At which pressure does the mean nearest-neighbour distance of ScInSi2O7 (C2) come to 1.7139 Å, within 0.0010 Å? This is determined here with SevenNet-0 calculations carried out in SevenNet. For this question, the available settings are 0, 3, 6 and 12 GPa. Runs at any setting in between cannot be made.

The search begins at 0 GPa, where the result is 1.7281 Å. So far the value is too high. Since pressure usually brings the atoms closer together, the next setting should lie on the side that corrects this, and 6 GPa was chosen. It gave 1.7136 Å. This is within the tolerance, and the search ends here after two runs.